The task is to find, among 11 sheets that contain platinum, a crystal with a minimum direct gap of 2.284 eV, within 0.060 eV. The minimum direct gap is computed for one candidate after another, using r2SCAN+D3(BJ) in VASP.

Earlier calculations provide one number per candidate, the mean nearest-neighbour distance. The table shows them.

| candidate | form | mean nearest-neighbour distance (Å) |
|---|---|---|
| TiPtTe2Se2 | 2 layers | 2.5694 |
| PtSeS | 3 layers | 2.4381 |
| PdPt3S8 | 2 layers | 2.3828 |
| PtSe2 | 3 layers | 2.5096 |
| PtSnS4 | single layer | 2.4228 |
| PtO2 | 4 layers | 2.0342 |
| HfPt3Te4Se4 | 2 layers | 2.5982 |
| Pt4SeS7 | single layer | 2.3934 |
| Pt4Se7S | single layer | 2.4693 |
| ZrPt2Te3Se3 | single layer | 2.5916 |
| Zr2PtSnS8 | single layer | 2.4702 |

Among sheets that contain platinum, a larger mean nearest-neighbour distance mostly goes with a smaller minimum direct gap. This is known from earlier results. It helps us choose the next candidate.

1. The first candidate is HfPt3Te4Se4. Its minimum direct gap comes out as 0.438 eV.
2. Too low. Next comes PtO2, with a smaller mean nearest-neighbour distance of 2.0342 Å. It yields 2.293 eV.

The value matches the target within the tolerance. This crystal is the one sought, found after two runs.